The aim is to find the strain along [0001] under uniaxial stress for which Nb3AlPtMo3 (R3) has a density of states near the Fermi level of 1.15 states/eV per atom, to within 0.01 states/eV per atom. Calculations with r2SCAN, carried out in VASP, serve this purpose. Prior to these calculations, the structures were relaxed with PBE. The set of permitted settings comprises -2, -1, 0, +1 and +2 % and nothing beyond these.

At 0 %, the first run produces a value of 1.18 states/eV per atom.

This value is too high, and a single run does not indicate in which direction to proceed. A second run is therefore made at -1 %, giving 1.15 states/eV per atom. This agrees with the target within the tolerance, so no further calculation is required.